**Search over biaxial strain in the (100) plane for a prescribed density in Ti4Si3Ge (P2/m)**

Calculations with r2SCAN in GPAW were used to find the biaxial strain in the (100) plane that brings the density of Ti4Si3Ge (P2/m) to 4.82 g/cm³ within 0.01 g/cm³. The computed settings are restricted to -1, 0, +1 and +2 %.

The initial calculation at 0 % yields 4.87 g/cm³.
It is known that stretching a crystal usually lowers its density. As the value so far is too high, the next run used +1 % and yielded 4.82 g/cm³.
This is within the tolerance, and the search ends after two runs.